# Formation energy across crystals that contain indium

Search among 11 crystals that contain indium for one with a formation energy of -0.416 eV/atom, with a tolerance of 0.030 eV/atom. The formation energy of each candidate is calculated in turn, with PBE in VASP.

Candidates and their known mean atomic mass:

| candidate | mean atomic mass (u) |
|---|---|
| ScAlGa4In2O12 (P1) | 38.62 |
| AlInS3 (P6_3/mmc) | 47.60 |
| GaInSe3 (R32) | 84.29 |
| AlGaIn3P3N2 (Cm) | 56.21 |
| NbIn3Ni12 (P4/mmm) | 71.36 |
| In5Sn7 (I4mm) | 117.09 |
| Sr4In13Co9 (P-6m2) | 91.29 |
| V6AlIn (Pm-3) | 55.93 |
| GaInTeSe (Amm2) | 97.78 |
| Al3InAg4 (P-6m2) | 78.41 |
| Mn2InAu (P4/mmm) | 105.42 |

Earlier results for crystals that contain indium show that those with a higher mean atomic mass mostly have a higher formation energy. This guides the choice among the candidates.

In5Sn7 is calculated first and gives 0.103 eV/atom. Too high. Next is GaInTeSe, which has a lower mean atomic mass (97.78 u), giving -0.388 eV/atom. Close enough to -0.416 eV/atom. This crystal is the one, found after two runs.